Here we search 13 crystals that contain lanthanum for a formation energy of -0.859 eV/atom within 0.100 eV/atom. We run MACE-MPA-0 calculations in MACE, one candidate after the other. For each candidate, the volume per atom is known from previous calculations. We list these values first.

| candidate | structure | volume per atom (Å³) |
|---|---|---|
| La4P2Te3 | P-6m2 | 35.31 |
| KLaRu2O6 | Imm2 | 12.50 |
| LaNi2Si | R-3m | 17.62 |
| La3Rh3SnSb2 | Amm2 | 23.27 |
| LaMgSi | I4_1md | 25.41 |
| LaIrSi3 | I4mm | 18.32 |
| LaGa2 | P6/mmm | 24.18 |
| LaCeZn17 | R3m | 16.63 |
| La2HgSnO6 | R-3 | 15.36 |
| LaTi2NbO7 | Cmcm | 12.74 |
| SrLaInO4 | I4mm | 15.65 |
| K2La2BiSb | Pmm2 | 36.39 |
| La3Lu3Ga2O10 | Fmm2 | 14.24 |

The search is guided by a trend seen in earlier results for crystals that contain lanthanum, where a larger volume per atom mostly goes with a higher formation energy.

We begin with LaGa2, which gives -0.721 eV/atom. Since we are above the target, we move to a smaller volume per atom. The candidate is La3Rh3SnSb2 (23.27 Å³), and it gives -0.957 eV/atom. So this crystal fits the target within the tolerance, and we stop here.